# Search over thickness of a film with (110) faces for a set band gap in LiBO2 (I-42d)

PBEsol+D3 calculations in GPAW are used to find the thickness of a film with (110) faces that gives LiBO2 (I-42d) a band gap of 5.601 eV. A result within 0.020 eV counts as a match. Structures were relaxed beforehand with PBE. The settings that can be computed are 4.5, 6, 7.4 and 8.9 Å.

The first calculation is done at 4.5 Å. It gives 5.342 eV.

The search began at the end of the range. That first value was too low. So the remaining settings all lie on one side. Next comes 6 Å, which gives 5.601 eV.

The target is met at 6 Å, where the value is 5.601 eV.